This section shows how to search a set of 14 crystals that contain chlorine for a minimum direct gap of 0.99 eV, within 0.10 eV. The minimum direct gap of each candidate is calculated in turn with LDA in Quantum ESPRESSO. It should be mentioned that the crystal structures were taken from an earlier relaxation with PBE+D3(BJ). The following table lists the known mean atomic mass of each crystal.

```json
[
  {"candidate": "HfTiN2Cl2", "structure": "Pmm2", "mean atomic mass (u)": 54},
  {"candidate": "Cu2ICl", "structure": "P4mm", "mean atomic mass (u)": 72},
  {"candidate": "AlInPCl", "structure": "R3m", "mean atomic mass (u)": 52},
  {"candidate": "AlCl3", "structure": "C2/m", "mean atomic mass (u)": 33},
  {"candidate": "K2CaH2Cl2", "structure": "P4/mmm", "mean atomic mass (u)": 27},
  {"candidate": "AlCuBr2Cl2", "structure": "Cm", "mean atomic mass (u)": 54},
  {"candidate": "ScCuBr2Cl2", "structure": "Cm", "mean atomic mass (u)": 57},
  {"candidate": "Hf2BrN2Cl", "structure": "R3m", "mean atomic mass (u)": 83},
  {"candidate": "ZrHfN2Cl2", "structure": "R3m", "mean atomic mass (u)": 61},
  {"candidate": "MgCdCl4", "structure": "P2/m", "mean atomic mass (u)": 46},
  {"candidate": "ZrCl4", "structure": "P2/c", "mean atomic mass (u)": 47},
  {"candidate": "PdPtCl4", "structure": "Pc", "mean atomic mass (u)": 74},
  {"candidate": "ZnCl2", "structure": "R-3m", "mean atomic mass (u)": 45},
  {"candidate": "ZrPCl", "structure": "P3m1", "mean atomic mass (u)": 53}
]
```

Among crystals that contain chlorine, a higher mean atomic mass has mostly gone together with a smaller minimum direct gap in earlier results. This helps us decide which candidate to try next.

A first calculation is made for MgCdCl4. The result is 3.49 eV. Since the value is too high, the next candidate should have a higher mean atomic mass. We take PdPtCl4 (74 u) and find 0.99 eV. Its value matches the target of 0.99 eV within the tolerance, so this crystal is the one we sought.